Calculations with PBE in GPAW 26.7.0 are used to locate the share of S replaced by As at which the lattice parameter b of NaLiMn2S4 (Pmm2) reaches 5.2576 Å to within 0.0100 Å. Runs are limited to 0, 6.25, 12.5 and 25 %, and no intermediate settings are available.

We begin at 12.5 %, which gives 5.2311 Å. This is too low, and a single run does not show which way to go, so a second run is made at 6.25 %. It gives 5.2549 Å. The result is within the tolerance of the target value, so no further runs are needed.